Question: at which pressure does the density of SrHfAl2O6 (R32) reach 6.68 g/cm³, within 0.01 g/cm³? Calculations with SevenNet-0 in SevenNet are used to answer it. Only the settings 0, 1.5, 3 and 4.5 GPa are accessible to the calculations.

Starting point: 0 GPa, with a result of 6.63 g/cm³. 1.5 GPa is chosen next because the value so far is too low and pressure raises the density. It gives 6.69 g/cm³. This meets the target of 6.68 g/cm³ within the tolerance, and the search is complete after two runs.